### What pressure gives V2GeSn (Pmmm) the density we want?

The aim is to find the pressure that gives V2GeSn (Pmmm) a density of 7.98 g/cm³, within 0.03 g/cm³. This is worked out with a series of calculations using PBEsol in VASP 6.6.1. Runs are possible at 0, 4, 8 and 12 GPa, and at no other settings.

At 0 GPa, the first calculation comes out at 7.76 g/cm³.

With the current value too low, we can use a simple physical fact. Pressure raises the density. Following this, the search moves to 8 GPa and obtains 8.16 g/cm³.

On a straight line through the last two points, the target sits at about 4.4 GPa. The closest setting available is 4 GPa, with a result of 7.97 g/cm³.

That is close enough, and the search ends.